## Crystals of space group P-6m2 that contain silver: selection by elastic constant C11

Goal: among 13 crystals of space group P-6m2 that contain silver, find one with an elastic constant C11 of 51.82 GPa, within 3.00 GPa. Elastic constant C11 is calculated one candidate at a time with PET-MAD-S 1.6 in UPET. Earlier calculations supply formation energy for all candidates, listed below.

```
candidate   formation energy (eV/atom)
TiAl2Ag                          -0.18
Sr2Ag2PbAs                       -0.66
In3Cd2Ag3                         0.00
InAg4Ge                           0.11
GaAg2Sn                           0.12
Al2In3Ag3                         0.10
Sr2Ag2BiAs                       -0.79
Sc2TiAgN4                        -1.23
Ba2Ag2CS                         -0.19
Ag2SnBi                           0.20
Sc2AgSiN4                        -0.90
Ba2Ag2SeC                        -0.18
InAg2Sn                           0.08
```

Among crystals of space group P-6m2 that contain silver, earlier results link a higher formation energy to a lower elastic constant C11 in most cases. The search uses this to pick the next candidate.

Sr2Ag2PbAs is run first and gives 94.06 GPa. This is too high, so a crystal with a higher formation energy comes next: Ba2Ag2CS, whose formation energy is -0.19 eV/atom. It gives 80.43 GPa. The result is above target, so Al2In3Ag3, with a higher formation energy of 0.10 eV/atom, is next. It gives 50.62 GPa. This crystal is the one the search was looking for.